Search among 14 crystals that contain tin for an elastic constant C44 of 39 GPa, tolerance 1 GPa. Method: MACE-MPA-0 in MACE, one candidate per run. From earlier calculations, the mean nearest-neighbour distance of every candidate is known. It is listed below.

```
candidate    structure  mean nearest-neighbour distance (Å)
Sn3Te2S         I4/mmm                                2.999
Ge3Sn            P-6m2                                2.511
Y2SnPbO6           R-3                                2.184
GeSn       zinc blende                                2.645
MgInAu2Sn        P-6m2                                2.813
Ge2SnC             R3m                                2.159
SrSn2PbO6        Fm-3m                                2.226
Sn2SO3            R-3m                                2.209
ZnSnAs2          I-42d                                2.533
NiIrSn4         P4/mmm                                2.736
Si11Sn            P3m1                                2.396
Ta4GeSnC4         P3m1                                2.138
CrSn2           P6_422                                2.971
SnPbSeS            R3m                                2.987
```

Guide for the choice: among crystals that contain tin, a larger mean nearest-neighbour distance has mostly come with a lower elastic constant C44 in earlier results.

Run 1 is GeSn. The elastic constant C44 comes out at 25 GPa.

Below target. Next candidate: Si11Sn, whose mean nearest-neighbour distance is smaller at 2.396 Å. Result: 36 GPa.

A linear estimate puts the target at about 2.328 Å in mean nearest-neighbour distance. The nearest candidate left is SrSn2PbO6, with 2.226 Å. Result: 73 GPa.

Search closed. Based on the results so far and the search rule, the target crystal should have a mean nearest-neighbour distance between 2.226 Å and 2.396 Å. No untried candidate falls in that range. The closest result was that of Si11Sn, at 36 GPa.